Goal: a maximum zone-centre vibration frequency of 891.24 cm⁻¹ for BeO (wurtzite), within 20.00 cm⁻¹, by adjusting the share of Be replaced by Mg. All runs use PBE in VASP. The available settings are 0, 25, 50, 75 and 100 %. I cannot run the calculation at any other value.

The run at 100 % comes first and gives 532.98 cm⁻¹. Run one was made at the extreme setting and fell short of the target. With the remaining settings all on one side, 50 % came next. Its result was 816.93 cm⁻¹. The change helped but not enough. Going on to 25 %, I get 855.81 cm⁻¹. A straight line through the last two runs reaches the target at about 2 %. The nearest available setting is 0 %, which gives 904.82 cm⁻¹. This result is close enough to the target of 891.24 cm⁻¹, and I end the search after four runs.